The lattice parameter a of NbCu3S4 (P-43m) and the share of S replaced by Se needed to hit the target

My goal was a lattice parameter a of 5.668 Å for NbCu3S4 (P-43m), within 0.009 Å, by adjusting the share of S replaced by Se. I did the calculations in SevenNet 0.13.0 at the SevenNet-l3i5 level. Of all the settings, only 0, 25, 75 and 100 % are open to me for runs.

The first calculation was at 25 %. It came out at 5.578 Å. The result fell short of the target. I needed a second point to find the direction, so I tried 75 %. That gave 5.668 Å. Close enough to the target, so I stopped here.